To find which of 14 films with (010) faces reaches an ionisation energy of 6.18 eV (within 0.06 eV), I ran LDA in CP2K 2026.2 on one candidate after another. All geometries had been relaxed with PBEsol before I ran these calculations. For each candidate, the band gap is known from earlier calculations and is shown below.

| candidate | crystal structure | film | band gap (eV) |
|---|---|---|---|
| Ga2HgSe2(010) | – | 9 Å, Se at the surface | 0.7 |
| MgZn3O4(010) | Cm | 8.1 Å | 1.6 |
| CaZrS3(010) | Pnma | 5.5 Å | 1.6 |
| Ga2In2BiP3(010) | Cm | 6.1 Å | 0.2 |
| Ge3TeSeS(010) | Cm | 4.0 Å | 1.0 |
| ScInN2(010) | C2/m | 6.5 Å | 0.3 |
| Ge3SnTe2Se2(010) | Cm | 10.3 Å | 0.5 |
| ScGa2InN4(010) | – | 12 Å, Sc at the surface | 1.0 |
| Ga2S3(010) | Cc | 12.8 Å | 1.5 |
| Ga4InAs2P3(010) | Cm | 4.0 Å | 1.6 |
| Ge5Te4S(010) | Cm | 6.1 Å | 0.5 |
| Al6As5P(010) | Cm | 12.0 Å | 1.0 |
| GaCuSeS(010) | Cc | 15.4 Å | 0.8 |
| AlB3As2P2(010) | Cm | 3.4 Å | 1.3 |

In earlier results for films with (010) faces, the ones with a larger band gap mostly had a higher ionisation energy, which is what I used here.

I started with Ga2S3(010), which gives 5.87 eV. The value is too low, so MgZn3O4(010) is tried next for its larger band gap of 1.6 eV. It gives 6.20 eV. This crystal is the one I was searching for.